At which strain along [100] under uniaxial stress does the mean nearest-neighbour distance of AlInSe3 (C2/m) reach 2.5504 Å, within 0.0008 Å? We answer this with PBEsol calculations in VASP. The workflow accepts only 0, +1.5, +3 and +4.5 % as settings, so the answer has to come from this list.

Starting at 0 %, we obtain 2.5413 Å.

With the value too low, we turn to +1.5 %, because stretching a crystal usually moves its atoms apart. This run gives 2.5498 Å. That is close enough to the target of 2.5504 Å, and the search ends.